Finding the biaxial strain in the (001) plane that gives Al2WMo (C2/m) the right Fermi velocity

Calculations with r2SCAN in GPAW are used to track down the biaxial strain in the (001) plane at which the Fermi velocity of Al2WMo (C2/m) comes to 6.49 ×10⁵ m/s, allowing a margin of 0.02 ×10⁵ m/s. Because runs can only be performed at -2, -1, 0, +1 and +2 %, the question comes down to choosing among these settings.

A first calculation at 0 % yields 6.77 ×10⁵ m/s. That is too high, but a single run does not reveal which way to go, so a second run follows at -2 %. It gives 6.97 ×10⁵ m/s. A linear estimate from the last two runs points to roughly +2.8 %, so the next run uses the nearest available setting, +2 %, and yields 6.50 ×10⁵ m/s. That is within the tolerance, so the search ends there, after three runs.